## Target ionisation energy among films with (11-20) faces

Candidates are taken from 8 films with (11-20) faces and calculated one by one with Quantum ESPRESSO 7.5 at the HSE06 level, until one has an ionisation energy within 0.1 eV of 7.8 eV. Crystal structures were relaxed with r2SCAN before these calculations.

Table: band gap per candidate, from earlier calculations.

| candidate | crystal structure | film | band gap (eV) |
|---|---|---|---|
| AlBN2(11-20) | P3m1 | 7.1 Å | 3.620 |
| B2PN(11-20) | R3m | 5.8 Å | 2.071 |
| Al2PN(11-20) | P3m1 | 3.5 Å | 3.646 |
| Al2O3(11-20) | R3m | 6.0 Å | 5.761 |
| TiSi3C4(11-20) | P3m1 | 7.8 Å | 1.521 |
| YH2Cl(11-20) | P6/mmm | 7.6 Å | 2.937 |
| SrZrO2(11-20) | R3m | 5.5 Å | 0.298 |
| CaZn2P2(11-20) | P-3m1 | 4.0 Å | 2.377 |

For films with (11-20) faces, earlier results indicate that the ionisation energy is mostly higher where the band gap is larger. Candidates are selected accordingly.

Candidate 1: AlBN2(11-20), result 5.6 eV. The result falls short of the target. The next choice, Al2O3(11-20), has a larger band gap of 5.761 eV and gives 7.7 eV. This crystal fits the search, which ends after two runs.